This search looks for a bulk modulus of 78 GPa, within 4 GPa, among 9 crystals of space group I4mm. Each candidate is calculated in turn with MACE-MPA-0+D3(BJ) in MACE 0.3.16. The following table lists the mean nearest-neighbour distance of every candidate from earlier calculations.

```
candidate	mean nearest-neighbour distance (Å)
Ba2Ca2BiAsS	2.96
Y4Cu4SeS3O4	2.31
AlInO2	2.00
Ac4BrCl3O4	2.71
La3YI4O4	2.68
Sc3AlGaN5	2.13
BaLaGaO4	2.16
LaY3I4O4	2.63
MgSn7O8	2.19
```

Previous results on crystals of space group I4mm indicate that the bulk modulus is mostly lower where the mean nearest-neighbour distance is larger. The search relies on this trend.

Sc3AlGaN5 is calculated first. The result is 211 GPa.

This exceeds the target. The next candidate has a larger mean nearest-neighbour distance. We choose Ba2Ca2BiAsS, with 2.96 Å, which yields 36 GPa.

By a linear estimate, the target corresponds to a mean nearest-neighbour distance of about 2.76 Å. Ac4BrCl3O4, at 2.71 Å, is the nearest remaining choice. It yields 81 GPa.

With this result inside the tolerance, the search identifies this crystal and stops.